**Selection of a crystal with a given band gap from a set of crystals that contain phosphorus**

Calculations with PBE+D3(BJ) in VASP 6.6.1 are used to find, among 15 crystals that contain phosphorus, a crystal whose band gap equals 1.249 eV to within 0.060 eV. Only one candidate is calculated at a time. The geometries were not relaxed in these calculations but had been optimized earlier with r2SCAN. Known values of the mean atomic mass are collected for every candidate in the table below.

```
candidate     structure  mean atomic mass (u)
AlInSbP             R3m                 73.63
AlP         zinc blende                 28.98
Al5SbAs3P           R3m                 51.24
Al2AsP               Cm                 39.96
In3AsP2            P3m1                 80.22
Al5AsP4            Imm2                 33.37
In3SbAsP             Cm                 95.35
In5Bi2AsP2           Cm                112.89
In5Sb2P3            R3m                 91.05
Al4GaP5            Imm2                 33.25
CuPN2             I-42d                 30.63
In5Sb2AsP2           Cm                 95.45
GaP         zinc blende                 50.35
Al3AsP2            P3m1                 36.30
ZnGeP2            I-42d                 49.99
```

The choice of the next candidate was guided by earlier results for crystals that contain phosphorus, according to which the band gap mostly falls as the mean atomic mass rises.

For Al4GaP5, the first candidate, the band gap is calculated to be 1.596 eV. As the value exceeds the target, a candidate with a higher mean atomic mass is chosen, namely ZnGeP2 (49.99 u), which yields 1.214 eV. The target is met by ZnGeP2, which gives 1.214 eV. In total, two runs were required.